Picking a crystal by its density from crystals that contain titanium

In this exercise I search 9 crystals that contain titanium for a density of 7.056 g/cm³, within 0.200 g/cm³, calculating one candidate at a time with PBE in VASP 6.6.1. The mean atomic mass of each candidate is already known and listed below.

```
candidate   structure  mean atomic mass (u)
TiCoSn       P6_3/mmc                    75
Ti3CoSi3Ge         Pm                    45
BaTi2PbO6        I4mm                    54
ZrTiSn2O6        P4mm                    47
TiNbRu2        P4/mmm                    86
TiTa4NbC4        C2/m                    91
TiPt3Si3Ge         Pm                    99
Ti2CoNiGe2     Pmn2_1                    60
TiMoN          Pmn2_1                    53
```

To pick candidates, I rely on what earlier results show for crystals that contain titanium: those with a higher mean atomic mass mostly have a higher density.

Starting with TiNbRu2, I find 9.345 g/cm³.

Since the value is too high, I move to TiCoSn, whose mean atomic mass is lower at 75 u. The result is 7.941 g/cm³.

This is too high, so I take a crystal with a lower mean atomic mass next: Ti2CoNiGe2, whose mean atomic mass is 60 u. It gives 7.112 g/cm³.

This is the crystal I was after, which ends the search.